**Candidates for a given mean nearest-neighbour distance from crystals that contain tungsten**

We look for a crystal among 14 crystals that contain tungsten whose mean nearest-neighbour distance is 1.8735 Å, to within 0.0300 Å. Each candidate is calculated in turn, using CHGNet 0.3.0 in the chgnet package. Below, the candidates are listed with their known mean atomic mass.

```
candidate          mean atomic mass (u)
V2WN3 (P3)                           55
HfWSi2O8 (Pm)                        46
Sr2ZnWO6 (P2_1/c)                    52
ZrWN2 (R-3m)                         76
NbW2O8 (Cmmm)                        54
WSnO5 (Pmm2)                         55
IrWO5 (Amm2)                         65
WSi2 (I4/mmm)                        80
NbWCN (Cm)                           76
WSi2 (P6_222)                        80
ReWO6 (Fm-3m)                        58
ZnWO4 (P2/c)                         52
NbWO5 (I4mm)                         51
W4MoN5 (Cm)                          90
```

Within crystals that contain tungsten, the mean atomic masses and mean nearest-neighbour distances from earlier results mostly rise together. A higher mean atomic mass thus points to a larger mean nearest-neighbour distance. This guides which candidate is tried next.

The calculation for V2WN3 comes first. It yields 1.9886 Å.

The value is above the target. The next candidate needs a lower mean atomic mass. NbWO5 has 51 u and gives 1.9072 Å.

The target is lower than this result. A candidate with a lower mean atomic mass is therefore chosen. HfWSi2O8, at 46 u, gives 1.8829 Å.

This crystal meets the requirement. The search ends after three runs.